This search covers 16 crystals that contain cadmium. The target is a band gap of 2.9 eV, within 0.1 eV, and each candidate gets its own mBJ run in VASP 6.6.1. Before the calculations, the structures were relaxed with r2SCAN. For all candidates, the mean atomic mass is known in advance:

```
candidate          mean atomic mass (u)
CdZnS2 (P3m1)                      60.5
MgZn3Cd4O8 (P1)                    49.9
Mg2ZnCdO4 (Pm)                     36.3
Cd3TeSe2 (P3m1)                   103.8
RbCdP (P4/nmm)                     76.3
ZnCd5Se6 (C2/m)                    91.8
Cd8Se5S3 (C2/m)                    86.9
BeCdGe2As4 (I-4)                   70.8
Cd4Hg2Se5S (P3m1)                 106.5
MgZn3Cd2O6 (P1)                    45.1
Ga2Cd3SnO8 (Cm)                    51.7
ZnCdW2O8 (P2)                      56.1
BeCdSeS (Pmm2)                     58.1
Cd2PbTe2Se (Imm2)                 127.7
Cd10Te8SeS (Pm)                   112.8
AlInCdTe2S2 (C2)                   81.9
```

Earlier results for crystals that contain cadmium show that a higher mean atomic mass mostly goes with a smaller band gap. This guides the choice.

1. The first candidate is AlInCdTe2S2. Its band gap comes out as 2.0 eV.
2. The value is below the target. We move to a lower mean atomic mass and try Ga2Cd3SnO8 (51.7 u), which gives 1.7 eV.
3. The result for Ga2Cd3SnO8 moved away from the target, against the rule of thumb. So the mean atomic mass is not all that counts. We continue. Since the result is too low, the next candidate has a lower mean atomic mass: Mg2ZnCdO4, at 36.3 u, giving 2.9 eV.

That is the crystal we were after. The search ends.